## Adjusting biaxial strain in the (100) plane to reach a target density for InAgCl4 (C2/m)

At which biaxial strain in the (100) plane does the density of InAgCl4 (C2/m) reach 4.10 g/cm³, within 0.01 g/cm³? I answer this with PBE+D3(BJ) calculations in VASP. Runs are possible at -1.5, -0.75, 0, +0.75 and +1.5 %, and at no settings outside this list.

Starting at 0 %, I get 4.02 g/cm³. So far the result has been too low. Stretching a crystal usually lowers its density, which is why I chose −1.5 % for the next run. The result was 4.10 g/cm³. This result is close enough to the target of 4.10 g/cm³, and I end the search after two runs.